We look among 11 crystals that contain oxygen for a Debye temperature of 243.6 K within 5.0 K, calculating one candidate after another with SevenNet-l3i5 in SevenNet.

The table lists the volume per atom of every candidate, as known from earlier calculations.

```
candidate          volume per atom (Å³)
HfSiN2O (Cc)                       15.3
La2TiPbO6 (R-3)                    15.5
W3Ge2SnO15 (Cm)                    12.3
ZnGa2In2CuO8 (Pm)                  12.1
GdGa2InO6 (Cm)                     13.0
BaTiO3 (R3m)                       13.6
ZrHfSn2O8 (Pm)                     12.2
MgZn2Cd2HgO6 (Cm)                  14.8
LaTeO (Cmce)                       23.7
Ca3MgO (Pm-3m)                     25.5
SrTa2PbO6 (Fm-3m)                  13.6
```

For crystals that contain oxygen, earlier results link a larger volume per atom mostly to a lower Debye temperature. The next candidate is picked accordingly.

The first run, for ZrHfSn2O8, gives 374.2 K. The result is too high. LaTeO, with the larger volume per atom of 23.7 Å³, follows and gives 243.4 K. This matches 243.6 K within the tolerance, so this crystal is the one looked for.